One candidate at a time, LDA calculations in SIESTA 5.4.2 give the minimum direct gap of 12 crystals that contain nitrogen, until one reaches 1.66 eV within 0.08 eV. The calculations use structures relaxed with r2SCAN+D3(BJ).

For all candidates, the mean atomic mass is known beforehand:

<table>
<tr><th>candidate</th><th>mean atomic mass (u)</th></tr>
<tr><td>AlB3PN3 (Pmm2)</td><td>16.55</td></tr>
<tr><td>GaB3N4 (Imm2)</td><td>19.77</td></tr>
<tr><td>B2AsN (C2)</td><td>27.64</td></tr>
<tr><td>AlB3AsN3 (Pmm2)</td><td>22.04</td></tr>
<tr><td>GaB3N4 (C2/m)</td><td>19.77</td></tr>
<tr><td>Al2B4PN5 (P3m1)</td><td>16.52</td></tr>
<tr><td>GaB2N3 (R32)</td><td>22.23</td></tr>
<tr><td>ScH4NF4 (I4/mcm)</td><td>13.90</td></tr>
<tr><td>AlB2N3 (R32)</td><td>15.10</td></tr>
<tr><td>H2C4SN (P2_1/c)</td><td>12.02</td></tr>
<tr><td>GaB7N8 (Imm2)</td><td>16.09</td></tr>
<tr><td>Al2GaB3N6 (P-6m2)</td><td>20.01</td></tr>
</table>

For crystals that contain nitrogen, earlier results show that a higher mean atomic mass mostly goes with a smaller minimum direct gap, and the choice of candidates follows this.

1. First, GaB3N4 (C2/m) is calculated: 2.06 eV.
2. The result is too high. Next is Al2GaB3N6, whose mean atomic mass is higher (20.01 u), giving 1.62 eV.

This lies within tolerance, so this crystal is the one sought.